Which of the crystals that contain antimony has the wanted band gap

The task is to find a crystal with a band gap of 2.9 eV, within 0.1 eV, among 11 crystals that contain antimony. Each candidate is calculated separately with HSEsol in VASP. The calculations start from structures relaxed with another method, PBEsol.

For each candidate, the mean atomic mass is known in advance, as listed below.

```
candidate      structure  mean atomic mass (u)
SbO2              Pna2_1                    51
AlBSbAs              R3m                    59
ZrCoSb      half-Heusler                    91
PbSb2Te4           I-4m2                   137
MgSb2O6         P4_2/mnm                    40
Ga3In2Sb5          I-4m2                   105
AlInSbN             Pmm2                    69
Ga2SbAs             P3m1                    84
Al3SbAs2           I-4m2                    59
Al3SbP2             P3m1                    44
AlIn4Sb2P3            Cm                    82
```

Among crystals that contain antimony, a higher mean atomic mass has in earlier results mostly gone together with a smaller band gap. The search draws on this tendency.

A first calculation for Al3SbAs2 gives a band gap of 1.7 eV. Since the value is too low, the next candidate should have a lower mean atomic mass. For MgSb2O6 (40 u), the result is 2.9 eV. The result for MgSb2O6, 2.9 eV, meets the target. In total, two runs were needed.